We have 8 crystals of space group Pmm2 and want one with a formation energy of -0.8569 eV/atom, allowing 0.0300 eV/atom. Calculations with rVV10 in the unnamed code are made for one candidate at a time. We start from values of volume per atom that were already calculated for every candidate:

| candidate | volume per atom (Å³) |
|---|---|
| BaPbNCl | 27.73 |
| Mg2ZnSn5O8 | 17.32 |
| BaPbPCl | 32.13 |
| MgZn2Sn5O8 | 17.38 |
| SrPbPCl | 38.81 |
| BaPbAsCl | 33.24 |
| SrPbPI | 44.11 |
| SrPbPBr | 41.16 |

To choose the next candidate, we use a trend seen in earlier results for crystals of space group Pmm2: where the volume per atom is larger, the formation energy is mostly higher as well. Starting with SrPbPI, we obtain -0.7334 eV/atom. The result is above the target. We therefore try SrPbPBr, with a smaller volume per atom of 41.16 Å³, and obtain -0.8632 eV/atom. This value is within the tolerance, so this crystal is the one we wanted.